Runs with PBE in SIESTA are used to pin down the biaxial strain in its plane at which the mean nearest-neighbour distance of Sn2TeSe (single layer) equals 2.837 Å, to within 0.001 Å. The set-up allows 0, +1, +2 and +3 % only, so any answer has to come from one of these.

A first calculation at 0 % comes out at 2.858 Å. As the opening run used the end-most setting and the result was too high, the search can only go one way from here. +2 % gave 2.842 Å.

A straight line through the last two runs reaches the target at about +2.6 %. The nearest setting available is +3 %, which gives 2.837 Å. Inside the tolerance, so no further runs are needed. Three runs in all.